Screening crystals that contain indium for a chosen band gap

Among 11 crystals that contain indium, I looked for one with a band gap of 0.985 eV (within 0.100 eV), calculating the candidates one after another with HSEsol in VASP 6.6.1. The geometries used here come from an earlier relaxation with r2SCAN. Below are the candidates together with their mean atomic mass, which is known already.

| candidate | mean atomic mass (u) |
|---|---|
| ScInO3 (R3c) | 41.6 |
| GaIn2As3 (P3m1) | 87.4 |
| GaIn3Te4 (I422) | 115.6 |
| InN (rock salt) | 64.4 |
| Y2ScInN4 (P4mm) | 49.2 |
| Ga2InSb2As (I-4m2) | 95.5 |
| InCuSeS (Cc) | 72.3 |
| Zn3AlInO6 (R3m) | 39.4 |
| In2AsP (P-4m2) | 83.9 |
| Al5InAs5P (Pm) | 54.6 |
| GaIn5As5P (P3m1) | 87.5 |

For crystals that contain indium, earlier results show that the band gap is mostly smaller where the mean atomic mass is higher, so the search follows that trend. First up is GaIn3Te4, with a result of 0.483 eV. As the result lies below the target, the search continues with Ga2InSb2As, where the mean atomic mass is lower at 95.5 u, and obtains 0.387 eV. The result for Ga2InSb2As moved away from the target, against the rule of thumb, so the mean atomic mass is evidently not all that matters. The search continues regardless. As the result lies below the target, the search continues with In2AsP, where the mean atomic mass is lower at 83.9 u, and obtains 0.747 eV. Following a linear estimate based on the last two results, a mean atomic mass near 76.2 u should hit the target. Among the candidates left, InCuSeS (72.3 u) is nearest and gives 0.940 eV. Since this meets the target value 0.985 eV, the search is finished.